# A crystal with a chosen density among crystals that contain silver

Among 12 crystals that contain silver, we search for a density of 8.900 g/cm³, with a tolerance of 0.300 g/cm³. The density is calculated for one candidate after another, with SevenNet-l3i5 in SevenNet 0.13.0. We already know the mean atomic mass for all candidates. The table shows these values.

```
candidate	mean atomic mass (u)
AgSbSe2 (P3m1)	96.9
AlGa3Ag4Te8 (C2)	105.5
TiAgS2 (R3m)	55.0
AlGaAg2Se4 (I-4)	78.5
Mn3AgN (Pm-3m)	57.3
CuAgAs2S2 (Pmn2_1)	64.2
NiAgAuPd (Cm)	117.5
Ga2CuAgTe2SeS (P1)	84.6
CuAgGeS3 (Cm)	56.7
Cu4AgPt (Pm)	92.9
Ni3Ag2PdSn2 (Pm)	92.0
SrAg4Bi2 (R-3m)	133.9
```

The choice was guided by earlier results for crystals that contain silver. In that group, those with a higher mean atomic mass mostly have a higher density.

For Mn3AgN, the first candidate, we get 7.426 g/cm³. The result is below the target. The next candidate should have a higher mean atomic mass. We choose CuAgAs2S2, at 64.2 u. It gives 4.862 g/cm³. With CuAgAs2S2, we got further from the target. This does not fit the rule of thumb. The mean atomic mass is only part of the story. The search continues. Since the result is too low, we look for a higher mean atomic mass. AgSbSe2 has 96.9 u. Its result is 5.118 g/cm³. That value is too low. We move to a higher mean atomic mass and take SrAg4Bi2, whose mean atomic mass is 133.9 u. The result is 8.834 g/cm³. This is within the tolerance. So this crystal is the one, found after four runs.